## Which of the crystals of space group Pmc2_1 has the required density of states near the Fermi level?

Worked exercise: from a list of 10 crystals of space group Pmc2_1, identify one with a density of states near the Fermi level of 0.226 states/eV per atom, give or take 0.003 states/eV per atom. The calculations use LDA in GPAW and are done one by one. The mean atomic mass of each candidate is already known and is given in the table below.

```
candidate,mean atomic mass (u)
ZrTiSi2,48.82
Ni2SiGe,54.53
NiPtGe2,99.76
NiPdSiGe,66.46
AlCoNiAs,54.88
CoNiSiGe,54.59
PdIrSi2,88.70
Pt2SiGe,122.72
PdPtSi2,89.42
NiPtSi2,77.49
```

Among crystals of space group Pmc2_1, a higher mean atomic mass has mostly gone with a lower density of states near the Fermi level in earlier results, and this guides which candidate to try.

We begin with CoNiSiGe, and its density of states near the Fermi level is found to be 0.351 states/eV per atom. To bring the value down, we move to Pt2SiGe, whose mean atomic mass of 122.72 u is higher. Its result is 0.228 states/eV per atom. With this result we have found the crystal sought, and the search ends.